Question: at what biaxial strain in its plane does the minimum direct gap of W2Se3S (single layer) reach 1.32 eV, within 0.02 eV? I answered this with PBEsol calculations in Quantum ESPRESSO. All calculations use structures relaxed previously with PBE. Only 0, +1.2, +2.4 and +4.8 % can be run, and nothing in between.

A first run at 0 % yields 1.58 eV. Too high at the extreme setting means the remaining settings are all on one side. The next run uses +2.4 % and returns 1.32 eV. The target was 1.32 eV, and this result is within the tolerance, which ends the search.